**The hunt for a set elastic constant C12 among crystals of space group P6_3/mmc**

The search here runs through 13 crystals of space group P6_3/mmc, looking for an elastic constant C12 of 127.8 GPa within 4.0 GPa. Each candidate is calculated in turn with PET-OMAD-S, using UPET 0.3.1. Previous calculations supply the mean nearest-neighbour distance for all of the candidates, collected here.

| candidate | mean nearest-neighbour distance (Å) |
|---|---|
| LiCdSn | 2.934 |
| TaC | 2.129 |
| Ti3Al3C5 | 2.046 |
| Ti3SiGe2 | 2.542 |
| BaLiAs | 2.910 |
| YAgO2 | 2.093 |
| SiSn | 2.471 |
| NaNbSe2 | 2.684 |
| Ta2PC | 2.293 |
| Mg3Pt2 | 2.649 |
| TiAl3C3 | 2.030 |
| KNbO2 | 2.257 |
| LiMgSn | 2.923 |

A useful pattern holds for crystals of space group P6_3/mmc in earlier results: a larger mean nearest-neighbour distance mostly comes with a lower elastic constant C12.

First up is LiMgSn, with a result of 42.5 GPa. Below the target, then. Next in line is Ti3SiGe2, chosen for its smaller mean nearest-neighbour distance of 2.542 Å, and it gives 86.2 GPa. Going by a straight line through the last two results, the target should sit at a mean nearest-neighbour distance of about 2.179 Å. Next comes TaC (2.129 Å), giving 289.4 GPa. Joining the last two results with a straight line points to a mean nearest-neighbour distance of roughly 2.457 Å. That makes SiSn, with 2.471 Å, the next choice. It returns 44.1 GPa. The last two points suggest, along a straight line, a mean nearest-neighbour distance near 2.354 Å. Among those left, Ta2PC is closest at 2.293 Å, and its result is 129.6 GPa. This is the crystal the search was looking for, found after five runs.